The question was which share of As replaced by P brings the density of CoNiAs2 (Pmma) to 7.226 g/cm³, give or take 0.090 g/cm³. I answered it with PBEsol runs in GPAW. The calculations can only be done at 0, 25, 50, 75 and 100 %, so those are the values to pick from.

The first run, at 0 %, gave 8.160 g/cm³.
The first run used a setting at one end of the range, and its value was too high. So only settings on one side are left. Next I tried 25 %. It gives 7.726 g/cm³.
From the last two runs, a linear estimate gives roughly 54 %. So I ran 50 %, the nearest setting. That gave 7.277 g/cm³.
This lies within the tolerance of the target. The search took three runs.